The question is at which biaxial strain in the (001) plane the volume per atom of AlGaCu2O4 (C2/m) reaches 10.676 Å³, within 0.010 Å³. Calculations with PBE in Quantum ESPRESSO 7.5 answer it. Runs are available only at -1.5, -1, -0.5 and 0 %.

The search starts at 0 %. This gives 10.816 Å³.

The result so far is too high. Since stretching a crystal usually gives it more volume, the next setting is -0.5 %. It gives 10.749 Å³.

A straight line through the last two points crosses the target at about -1.04 %. The run at -1 %, the nearest setting, gives 10.682 Å³.

This lies close enough to the target of 10.676 Å³. The search stops after three runs.